We want to find the biaxial strain in the (001) plane at which the band gap of Si5Ge3 (Pmm2) reaches 0.304 eV, within 0.020 eV. To answer this, we run r2SCAN calculations in VASP. Calculations can be run only at the settings 0, +1, +2 and +3 %.

We start with 0 % and obtain 0.605 eV.

Too high at the first, end-of-range setting. That leaves settings on one side only. The next, +2 %, gives 0.312 eV.

This value is close enough to the target, so the search is finished.